I searched for the biaxial strain in the (001) plane at which the calculated strain normal to the plane of Ba2LiScO4 (P4/mmm) equals 0.373 % within 0.050 %. All runs used PBEsol in VASP. Only a fixed set of settings could be run, namely -1, -0.5, +0.5 and +1 %.

The first run, at +1 %, gave -0.452 %.
It is known that a crystal that is stretched in a plane usually gets thinner across it. Because the current value was too low, this pointed to -0.5 % as the next setting, and the run there gave 0.240 %.
According to a linear estimate, the target lies at about -0.79 %. The run at -1 %, as close to this as the settings allow, gave 0.493 %.
The search ended without a match. The target of 0.373 % falls between the results for the neighbouring settings -1 % and -0.5 %, but both lie outside the tolerance. I report -1 % as the closest, at 0.493 %, and linear interpolation places the target near -0.76 %.